Using PET-OMat-S+D3(BJ) in UPET, the Young's modulus is calculated candidate by candidate until one of the 14 crystals of three elements comes within 5 GPa of 66 GPa.

Earlier calculations give the mean nearest-neighbour distance for every candidate, as listed here.

```
candidate         mean nearest-neighbour distance (Å)
Sb6Te8S (C2/m)                                   2.99
WMoTe4 (P-6m2)                                   2.72
CrAsO4 (Cmcm)                                    1.76
Bi3SbI12 (R3)                                    3.06
Cd2HgTe3 (P3m1)                                  2.83
GaInSe2 (P-3m1)                                  2.58
Zn2HgTe3 (P3m1)                                  2.67
Hf2Se3S (C2/m)                                   2.61
Ga3InP4 (P-4m2)                                  2.39
GaIn2P3 (Cmc2_1)                                 2.42
Al3Se2S (Cm)                                     2.38
AlGaRu (Fdd2)                                    2.57
Ga5InSb6 (P3m1)                                  2.67
Mg2PBr (R3m)                                     2.48
```

Earlier results for crystals of three elements show that those with a larger mean nearest-neighbour distance mostly have a lower Young's modulus. This guides the choice of candidates.

The search begins with Bi3SbI12, which gives 17 GPa. Too low. The search turns to Cd2HgTe3, whose mean nearest-neighbour distance of 2.83 Å is smaller, and finds 29 GPa. That is too low, so a crystal with a smaller mean nearest-neighbour distance comes next: Hf2Se3S, with 2.61 Å. It gives 68 GPa. Here the search is complete. This is the crystal that matches 66 GPa.